The task is to find the strain along [010] under uniaxial stress at which MoP2 (C2/m) has a mean nearest-neighbour distance of 2.408 Å, to within 0.001 Å. I use MACE-MPA-0 in MACE 0.3.16 for the runs. Only the following settings can be used for a run: -2, -1, 0, +1 and +2 %.

My first run is at 0 % and gives 2.411 Å. At this point the result was too high. It is known that stretching a crystal usually moves its atoms apart, so the next run used -1 % and gave 2.408 Å. That is within the tolerance, so the search stops here.